For ZrNb7 (P2/m), the aim was to find the biaxial strain in the (100) plane at which the volume per atom came to 18.116 Å³, to within 0.020 Å³. This was done by calculations with ADP, using LAMMPS. No settings other than -2.25, -1.5, -0.75 and 0 % could be used for the runs.

The value obtained in the first run, at 0 %, was 18.260 Å³.

So far the result had been too high. It is known that stretching a crystal usually gives it more volume. The search therefore moved to -0.75 %, and this gave 18.117 Å³. It fell within the tolerance, so the search stopped at this point.